Problem: for C (single layer), which share of C replaced by Si brings the mean nearest-neighbour distance to 1.46 Å within 0.04 Å? Each trial is a PBEsol calculation in SIESTA. The search is restricted to 0, 37.5, 62.5, 87.5 and 100 %, since no other settings can be run.

We begin at 37.5 % and obtain 1.62 Å. One run above the target fixes no direction, so a second is made at 0 %, giving 1.44 Å. This is within the tolerance, and the search stops here, after two runs. Between the runs, an interpolation puts exactly 1.46 Å at about 4.2 %.